**Search over pressure for a target lattice parameter a in InAs (zinc blende)**

For InAs (zinc blende), the goal is a lattice parameter a of 5.9842 Å within 0.0060 Å, and the pressure that gives it is sought through r2SCAN calculations in VASP 6.6.1. Runs are possible at 0, 1, 2, 3 and 4 GPa only, so the answer has to be one of these settings.

At 0 GPa, the first run yields 6.1092 Å. So far the result is too high, and because pressure usually shortens the lattice parameters, the search moves to 1 GPa. There the calculation gives 6.0755 Å. A straight line through the last two runs reaches the target at about 3.7 GPa. The nearest available setting is 4 GPa, which gives 5.9882 Å. Here the target of 5.9842 Å is met within the tolerance, after three runs in total.